**Finding the biaxial strain in the (0001) plane that gives CsKBr2 (P-3m1) a chosen mean nearest-neighbour distance**

This section determines the biaxial strain in the (0001) plane that brings the mean nearest-neighbour distance of CsKBr2 (P-3m1) to 3.3917 Å within 0.0020 Å. The calculations use PBEsol in VASP. The calculations cover only the settings -0.75, 0, +0.75 and +1.5 %.

The first run, at 0 %, gives 3.3858 Å.

The value so far is too low. Since stretching a crystal usually moves its atoms apart, the next run moves to +0.75 %, which gives 3.3962 Å. Between the neighbouring settings 0 % and +0.75 % the result passes the target of 3.3917 Å, but neither of them lands within the tolerance. The nearest result belongs to +0.75 % and equals 3.3962 Å. A straight line through both results meets the target at roughly +0.43 %.